Which of these 13 films with (11-20) faces that contain arsenic has an electron affinity of 3.70 eV, within 0.07 eV? We find out by running PBEsol in VASP on one candidate at a time.

Here is the band gap for each candidate, taken from earlier calculations.

```
candidate	crystal structure	film	band gap (eV)
Al3Ga2Sb2As3(11-20)	R3m	8.3 Å	0.8
In3AsPN(11-20)	P3m1	4.0 Å	1.5
Al2GaAs3(11-20)	P3m1	4.0 Å	1.7
Ga3In2As5(11-20)	R3m	8.2 Å	1.0
LaZnAgAs2(11-20)	P3m1	4.3 Å	1.0
ScAlIn2As4(11-20)	P3m1	8.4 Å	1.2
Al2Ga2InAs5(11-20)	R3m	4.1 Å	1.7
Al3As2P(11-20)	P3m1	9.9 Å	0.7
Ga5AsP4(11-20)	R3m	5.8 Å	0.3
GaIn4SbAs4(11-20)	R3m	4.3 Å	1.4
Ga4InSbAs4(11-20)	R3m	6.2 Å	0.2
KSr2AsI2(11-20)	P-6m2	9.0 Å	0.8
BeGeAsP(11-20)	R3m	7.5 Å	0.3
```

Here the band gap helps us. For films with (11-20) faces that contain arsenic, earlier results show that a larger band gap mostly means a smaller electron affinity, so we pick candidates accordingly.

1. First up is Ga4InSbAs4(11-20). It comes out at 4.75 eV.
2. That lands too high. We choose Ga3In2As5(11-20), which has a larger band gap of 1.0 eV, and get 3.97 eV.
3. A straight line through the last two results aims at a band gap near 1.3 eV. So we run GaIn4SbAs4(11-20), whose band gap of 1.4 eV is the closest left, and get 3.68 eV.

Here we find it: this is the crystal we are after.